### Search among crystals that contain silicon for a crystal with a given volume per atom

Calculations with TPSS in VASP 6.6.1 were run on one candidate at a time to find which of 12 crystals that contain silicon had a volume per atom of 10.656 Å³, within 0.200 Å³. The candidates and their known mean atomic mass were as follows.

| candidate | mean atomic mass (u) |
|---|---|
| WSi2C3 (P3m1) | 46.01 |
| HfSiC2 (R3m) | 57.65 |
| TaSiC2 (Pmm2) | 58.26 |
| Pt4Si3Ge (P2_1/m) | 117.15 |
| FeSi (P2_13) | 41.97 |
| Ni5Si3 (Cmmm) | 47.21 |
| TiWSi4 (Amm2) | 57.34 |
| MgSiO3 (R3c) | 20.08 |
| TaSi2C3 (P3m1) | 45.53 |
| Nb2SiN (P4/mmm) | 56.98 |
| SiGeO4 (Cmmm) | 27.45 |
| Si2GeSnO8 (Imm2) | 31.29 |

For crystals that contain silicon, earlier results indicated that volume per atom mostly rose with mean atomic mass, with a higher mean atomic mass giving a larger volume per atom. Candidates were chosen accordingly.

For the first candidate, MgSiO3, the calculated volume per atom was 8.489 Å³. The result was below the target, so the next candidate had a higher mean atomic mass. This was TaSi2C3 (45.53 u), which gave 11.683 Å³. A straight line through the last two results put the target at a mean atomic mass of about 37.35 u. Of the remaining candidates, FeSi came nearest, with 41.97 u, and it gave 10.710 Å³. This crystal met the tolerance, and the search ended with it. In total, three runs were made.